We search for the biaxial strain in the (100) plane that gives Zn3P2 (P4_2/nmc) a mean nearest-neighbour distance of 2.3335 Å within 0.0010 Å. The mean nearest-neighbour distance is calculated with PET-OMAD-S+D3(BJ) in UPET 0.3.1. Only the settings -2, -1, 0, +1 and +2 % are available for calculation.

At −2 %, the first run yields 2.3063 Å. The last result was too low. The relevant physical fact is that stretching a crystal usually moves its atoms apart. Accordingly, −1 % was chosen next. This run gave 2.3135 Å. A linear estimate gives about +1.8 %. The nearest setting that can be used is +2 %. It gives 2.3341 Å. The deviation from 2.3335 Å is within the tolerance. In total, the search took three runs.